### Matching a wanted band gap among crystals of four elements

Which of 8 crystals of four elements has a band gap of 0.8 eV, within 0.1 eV? To answer this, the candidates are calculated one at a time with HSE06+D3(BJ) in VASP. The structures used here come from an earlier relaxation with LDA.

For each candidate, the known mean atomic mass is listed below.

| candidate | structure | mean atomic mass (u) |
|---|---|---|
| Ba3NaBiO6 | R-3c | 67 |
| MgZn2CdO4 | P4/mmm | 41 |
| In4Sb2AsP | Ama2 | 101 |
| RbNaPb2Cl6 | P4/mmm | 74 |
| Ba3NaSbO6 | R-3c | 59 |
| Al4Sb2AsP | Ama2 | 57 |
| Ga4Sb2AsP | Ama2 | 79 |
| Al3Ga3Sb5P | P3m1 | 77 |

The choice is guided by earlier results. For crystals of four elements, those with a higher mean atomic mass mostly show a smaller band gap.

1. The search starts with Ba3NaBiO6. It gives 3.6 eV.
2. This lies above the target. A crystal with a higher mean atomic mass is tried next: In4Sb2AsP, at 101 u. The result is 0.4 eV.
3. Since this is too low, Al3Ga3Sb5P is chosen next. Its mean atomic mass, 77 u, is lower. It gives 0.8 eV.

So this crystal meets the target of 0.8 eV. The search stops.